The aim here is to find the pressure that gives LuH2 (fluorite) a volume per atom of 9.663 Å³, within 0.040 Å³. All runs use r2SCAN, in the unnamed code. Runs are available only at 0, 2, 4 and 8 GPa.

Starting at 0 GPa, the value is 10.371 Å³.

The next run uses 2 GPa and gives 10.168 Å³. This choice follows from the last result, which was too high, and from the fact that pressure lowers the volume per atom.

A straight line through the last two runs reaches the target at about 7.0 GPa. The nearest setting available is 8 GPa. It gives 9.653 Å³.

The search ends here. At 8 GPa, the value is 9.653 Å³, within the tolerance. It took three runs.